The target is a density of 4.9 g/cm³ with a tolerance of 0.2 g/cm³, among 12 crystals of four elements. Calculations use PBE in VASP, one candidate at a time. The candidates and their known mean atomic masses:

| candidate | structure | mean atomic mass (u) |
|---|---|---|
| Hf2Ti3CN4 | R3m | 56.9 |
| Mg2Mn2Te3Se | P3m1 | 77.5 |
| Cs2TaNbO6 | Pmm2 | 63.6 |
| ZrHfAlCu | F-43m | 90.1 |
| CdCu2SnS4 | I-42m | 60.8 |
| Mg8ZnCdO10 | P2/m | 26.6 |
| BaCaNb2O6 | P4/mmm | 45.9 |
| Sr2Pb2Bi3Cl3 | Cm | 132.3 |
| Si2GeCO8 | P3 | 22.4 |
| In3SbAsP | Pm | 95.4 |
| In2CoNiCu2 | P-6m2 | 79.1 |
| DyCo2GeSn | I4mm | 94.3 |

Among crystals of four elements, a higher mean atomic mass has mostly gone with a higher density in earlier results, and the search uses this. The search starts with DyCo2GeSn, which yields 8.8 g/cm³. The result lies above the target. A crystal with a lower mean atomic mass comes next, Mg8ZnCdO10 (26.6 u), and gives 4.4 g/cm³. By a linear estimate, the target corresponds to a mean atomic mass of about 34.3 u. The next candidate is BaCaNb2O6, nearest at 45.9 u, which gives 5.6 g/cm³. No untried candidate has a mean atomic mass between 26.6 u and 45.9 u, which is where the results and the search rule place the wanted crystal. The search therefore stops here. Of all results, the one for Mg8ZnCdO10 came closest, with 4.4 g/cm³.